Identification of a crystal with a specified minimum direct gap among crystals that contain gallium

Which of 9 crystals that contain gallium has a minimum direct gap of 2.57 eV, within 0.10 eV? Candidates were calculated one at a time using PBE0@PBE in GPAW. All calculations used structures previously relaxed at the PBE level.

The table below gives the known mean atomic mass for every candidate.

| candidate | mean atomic mass (u) |
|---|---|
| GaInO3 (R-3) | 46.5 |
| GaSbO4 (P3_121) | 42.6 |
| GaCdS2Cl (P2/m) | 56.3 |
| GaInS3 (C2/m) | 56.1 |
| AlGa2InO6 (R3) | 37.7 |
| GaAlN2 (P-6m2) | 31.2 |
| YAl4GaN6 (Cm) | 29.2 |
| Ga4AsP3 (P-43m) | 55.8 |
| Ga3InN4 (Cm) | 47.5 |

Previous results for crystals that contain gallium had shown that a higher mean atomic mass was mostly accompanied by a smaller minimum direct gap, and the next pick was based on this.

1. The first candidate was GaInO3, with a minimum direct gap of 3.84 eV.
2. To bring the value down, a higher mean atomic mass was needed. GaCdS2Cl, at 56.3 u, was calculated and returned 2.19 eV.
3. Drawing a straight line through the last two points gave a mean atomic mass of about 54.0 u. Ga4AsP3, with 55.8 u, was nearest among those left and yielded 2.58 eV.

The requirement was met, and no further crystals were examined.